# Screening of crystals of space group Pmn2_1 for a set formation energy

This search looks among 11 crystals of space group Pmn2_1 for a formation energy of -1.8175 eV/atom, within 0.0900 eV/atom, calculating one candidate at a time with SevenNet-0 in SevenNet 0.13.0. Values of the mean nearest-neighbour distance from earlier calculations are collected below for all candidates.

| candidate | mean nearest-neighbour distance (Å) |
|---|---|
| ScMnNi2P2 | 2.360 |
| Al2PBr | 2.358 |
| PtIrGe2 | 2.511 |
| GaPt2Sb | 2.623 |
| Mo2AsP | 2.494 |
| Co2W2CS | 2.046 |
| KLaSi2O6 | 1.782 |
| Ni2SiGe | 2.341 |
| YTi2AgO6 | 1.988 |
| MgZn3O4 | 1.997 |
| LaTaO4 | 1.981 |

The choice is guided by earlier results for crystals of space group Pmn2_1: those with a larger mean nearest-neighbour distance mostly have a higher formation energy.

First, KLaSi2O6 is calculated, giving -2.5784 eV/atom.

Too low. Next comes LaTaO4, whose mean nearest-neighbour distance is larger at 1.981 Å, and it gives -3.1177 eV/atom.

Against the rule of thumb, LaTaO4 lies further from the target, which shows that mean nearest-neighbour distance alone does not decide. The search continues. Ni2SiGe follows, as its mean nearest-neighbour distance of 2.341 Å is larger and the last result was too low. The result is -0.4024 eV/atom.

Too high. Next comes MgZn3O4, whose mean nearest-neighbour distance is smaller at 1.997 Å, and it gives -1.7719 eV/atom.

That value lies within the tolerance, and the search among crystals ends here after four runs.